This section describes a search among 8 carbon-doped crystals that contain arsenic for a maximum gap near the Fermi level of 0.8 eV (tolerance 0.1 eV). Candidates were calculated sequentially with r2SCAN in VASP 6.6.1.

The table below gives the distance to the site's neighbours of each candidate, taken from earlier calculations.

| candidate | crystal structure | defect | mean distance to neighbours (Å) |
|---|---|---|---|
| Al2AsP | P3m1 | C-doped, cell of 48 atoms | 2.0336 |
| Al2Ga2As3P | P-4m2 | C-doped, cell of 32 atoms | 2.0145 |
| B6AsP5 | Cm | C-doped, cell of 36 atoms | 1.7119 |
| GaAs | wurtzite | C-doped, cell of 36 atoms | 2.0405 |
| AlGaSbAs | Pmm2 | C-doped, cell of 32 atoms | 2.0337 |
| Ga3AlAs4 | P3m1 | C-doped, cell of 32 atoms | 2.0596 |
| B12AsP | R3m | C-doped, cell of 56 atoms | 1.7750 |
| B6As | R-3m | C-doped, cell of 28 atoms | 1.7861 |

Earlier results for carbon-doped crystals that contain arsenic show that those with a larger distance to the site's neighbours mostly have a smaller maximum gap near the Fermi level, and this trend was used to guide the choice of candidates. We began with C-doped B6AsP5, obtaining a maximum gap near the Fermi level of 1.3 eV. This is too high, so a crystal with a larger distance to the site's neighbours was chosen next: C-doped B6As, with a distance to the site's neighbours of 1.7861 Å. It gives 2.7 eV. For C-doped B6As, the value departs from the target instead of approaching it. The distance to the site's neighbours alone therefore does not account for the trend. Being above the target, this result points to a larger distance to the site's neighbours. C-doped GaAs, with 2.0405 Å, was therefore calculated next and gives 0.8 eV. This crystal meets the requirement, and no further candidates were examined.